# The density of crystals that contain manganese: a screening for a specified value

From a set of 13 crystals that contain manganese, a crystal with a density of 8.27 g/cm³, within 0.20 g/cm³, is to be found. For this, MACE-MPA-0 calculations in MACE 0.3.16 are carried out on one candidate after another.

The mean atomic mass is already known for each candidate and is listed in the following table.

```
candidate    structure  mean atomic mass (u)
Mn3Al5CdCu3       P4mm                    50
MnCd2SiO6        Fm-3m                    40
Ta6MnCoC8         C2/m                    81
Mn3FeNi12        Im-3m                    58
Mn2Ni5            Immm                    58
MnCrO4          P2_1/m                    28
Mn2CoIrGe2       P-6m2                    84
Mg14MnCuO16     P4/mmm                    22
Mn2Fe5            R-3m                    56
Mn2InAu         P4/mmm                   105
MnFeB2          Pmn2_1                    33
La2MnFeSn2       P-4m2                   104
VMn2BiO7            Cm                    44
```

The choice of the next candidate is guided by earlier results for crystals that contain manganese, in which a higher mean atomic mass is mostly accompanied by a higher density. The first crystal taken up is Mn2CoIrGe2, and its density is found to be 10.28 g/cm³. The result lies above the target. Moving to a lower mean atomic mass, the next candidate is Mn3FeNi12 (58 u), which gives 8.45 g/cm³. The crystal thus meets the target of 8.27 g/cm³, and the search concludes.